## Which of the crystals that contain chlorine had the density we wanted

The search ran over 16 crystals that contain chlorine, looking for a density of 2.7 g/cm³ within 0.1 g/cm³. Candidates were calculated one after another with PBEsol in CP2K.

What we knew going in was the mean atomic mass of each candidate, shown below.

```
candidate           structure  mean atomic mass (u)
Cs4NbGaCl12              R-3m                  62.2
CaPbCl4                  R-3m                  64.8
CsTiI2Cl               P4/mmm                  94.0
CsCdBrCl2              P4/mmm                  79.2
K2SnCl6                P2_1/c                  45.5
CsPbCl3      cubic perovskite                  89.3
K4ICl3                  Pm-3m                  48.7
Cs4VGaCl12               R-3m                  59.9
RbAgCl2                P4/mmm                  66.1
RbAg3Cl4                Pm-3m                  68.9
TaPbP2Cl                 Ima2                  97.1
K2H4BrCl5O2                P1                  26.5
LuYCl6                  Fm-3m                  59.6
Li3Cl2F                I4/mmm                  18.5
Ca6BiPCl6              P4/mmm                  49.5
Mg3PCl3                 Pm-3m                  30.0
```

For crystals that contain chlorine, earlier results suggested that when the mean atomic mass was higher, the density was mostly higher too. That steered the choice. We picked Mg3PCl3 to start with, and it came out at 2.5 g/cm³. That was too low, so the next crystal had a higher mean atomic mass. It was K2SnCl6, with 45.5 u, and it gave 2.7 g/cm³. So this was the crystal we had been looking for.